Among 11 crystals that contain lead, a crystal with a maximum zone-centre phonon frequency without LO shift of 681 cm⁻¹, within 30 cm⁻¹, was sought. The maximum zone-centre phonon frequency without LO shift was calculated for one candidate at a time with LDA in VASP.

Earlier calculations give the following values of the bulk modulus for the candidates.

| candidate | structure | bulk modulus (GPa) |
|---|---|---|
| PbSe | rock salt | 60 |
| Cs2SnPbI6 | Pmc2_1 | 18 |
| MoPb2 | P6_222 | 114 |
| BePbN2 | I-42d | 153 |
| SrTi2PbO6 | Fm-3m | 203 |
| Pb2SeS | P4/mmm | 61 |
| PbTiO3 | cubic perovskite | 205 |
| SnPbBi2O6 | R3 | 83 |
| AlCo2Pb2 | P-3m1 | 69 |
| SiPbS4 | P-4m2 | 37 |
| BaSn2PbO6 | P4/mmm | 171 |

Among crystals that contain lead, a higher bulk modulus has mostly gone with a higher maximum zone-centre phonon frequency without LO shift in earlier results, and the selection was made accordingly.

The search starts with Cs2SnPbI6, which gives 135 cm⁻¹. To raise the result, a candidate with a higher bulk modulus was selected: BePbN2, with 153 GPa. It gives 664 cm⁻¹. The result matches the target of 681 cm⁻¹ within the tolerance, so this is the crystal sought.